We want to find the pressure at which SiPb2N2Cl2 (C2/m) has a lattice parameter b of 3.8278 Å, give or take 0.0100 Å. The runs use rVV10 in the unnamed code. Only the following settings are available for runs: 0, 2, 4 and 6 GPa.

We start at 6 GPa and get 3.6631 Å.

The result so far is too low. Since pressure usually shortens the lattice parameters, the next run moves to 4 GPa, which gives 3.7217 Å.

A linear estimate from the last two runs suggests 0.4 GPa. The nearest setting on offer is 0 GPa, and it gives 3.9471 Å.

Going by a straight line through the two latest results, the target should be at roughly 2.1 GPa. So we take 2 GPa, the nearest available, and obtain 3.8288 Å.

This meets the target within the tolerance. The search took four runs in total.